Search over biaxial strain in the (100) plane for a target volume per atom of ReW (Cmmm)

Which biaxial strain in the (100) plane gives ReW (Cmmm) a volume per atom of 14.811 Å³ within 0.008 Å³? Calculations with EAM in LAMMPS answer this. Only -2, -1, 0, +1 and +2 % can be used as settings for the runs.

The search begins at 0 %, with a result of 14.783 Å³. The search moves to +1 %, because the value is too low and stretching a crystal usually gives it more volume. The result there is 14.813 Å³. This meets the target within the tolerance, which ends the search.